The electronic permittivity of crystals of space group C2/m and the search for a target value

Which of 8 crystals of space group C2/m has an electronic permittivity of 7.15, within 0.10? To answer this, we run r2SCAN calculations in the unnamed code, one candidate at a time.

From earlier calculations, I already know the minimum direct gap of every candidate:

| candidate | minimum direct gap (eV) |
|---|---|
| LuNbO4 | 4.04 |
| Al2Ga2SiO8 | 4.46 |
| GaAlN2 | 2.87 |
| NbAlO4 | 4.27 |
| MgSb2O6 | 2.13 |
| MoPb2O5 | 3.33 |
| InAlN2 | 2.22 |
| ScAlN2 | 1.61 |

To choose the next candidate, I rely on earlier results for crystals of space group C2/m: those with a larger minimum direct gap mostly have a lower electronic permittivity. For the first candidate, MgSb2O6, we obtain 3.71. Because the result is too low, we move to a smaller minimum direct gap and choose ScAlN2 (1.61 eV). Its result is 7.16. That is close enough to 7.15, and the search ends with this crystal.